Looking among crystals of two elements for a given band gap

Aim: find which of 8 crystals of two elements reaches a band gap of 2.8 eV, give or take 0.1 eV. Method PBE, program unnamed, one crystal at a time.

I collect the shortest interatomic distance of each candidate from earlier calculations in the table below.

```
candidate    structure  shortest distance (Å)
SnC          rock salt                  2.401
CuI        zinc blende                  2.632
Cu3N             Pm-3m                  1.913
SbP          rock salt                  2.817
W3N4             Pm-3m                  2.108
GaAs             Pm-3n                  2.506
TiO2              C2/m                  1.773
GaN           P4_2/mnm                  1.938
```

Among crystals of two elements, a larger shortest interatomic distance has mostly gone with a smaller band gap in earlier results, so I let the shortest interatomic distance guide my choice.

1. For SnC, the first candidate, the band gap is 0.0 eV.
2. Too low. I switch to a smaller shortest interatomic distance, choosing TiO2 at 1.773 Å: 2.8 eV.

This crystal meets the target of 2.8 eV, and the search is over.